So here's the problem: of 9 crystals that contain niobium, which one has a band gap of 5.19 eV, to within 0.10 eV? We'll compute the band gap one candidate at a time, with PBE0 in the unnamed code. We took the structures as relaxed with PBEsol and then ran the calculations on them. The table gives the mean atomic mass for each candidate, which we have already.

```
candidate,mean atomic mass (u)
Sr3Nb2O8 (R-3m),44.36
Ta2NbVO10 (Pmm2),47.55
Nb4Ag2O11 (C2/m),44.90
Nb4Cu2O11 (C2/m),39.69
NaNbO3 (R3c),32.78
Na2Nb4O11 (C2/m),34.92
Li2TaNbO6 (R-3),38.37
LiNbO3 (R3c),29.57
Li2NbSbO6 (R-3),32.45
```

Earlier results for crystals that contain niobium show that those with a higher mean atomic mass mostly have a smaller band gap. That gives us a way to choose the next candidate.

First we calculate LiNbO3. The result is 5.73 eV. Too high. We go to a higher mean atomic mass and take NaNbO3, whose mean atomic mass is 32.78 u. That gives 4.84 eV. A linear estimate from the last two results points to a mean atomic mass of roughly 31.52 u. So we take Li2NbSbO6, whose mean atomic mass is 32.45 u, and get 5.20 eV. Since the result is within the tolerance of the target value, this is the crystal we wanted.